The target is a volume per atom of 9.98 Å³ (within 0.01 Å³) for ZrTi4N5 (I4/m). Calculations with PET-MAD-S 1.6 in UPET locate the required strain along [100] under uniaxial stress. The accessible settings are limited to -2.4, -1.2, 0, +1.2 and +2.4 %.

Starting from +1.2 %, the result is 10.20 Å³. The value so far is too high. Since stretching a crystal usually gives it more volume, the next run uses -1.2 % and gives 10.05 Å³. The linear estimate from the last two runs is about -2.3 %. At -2.4 %, nearest to it, the result is 9.98 Å³. The result agrees with the target of 9.98 Å³ within the tolerance, and the search is complete.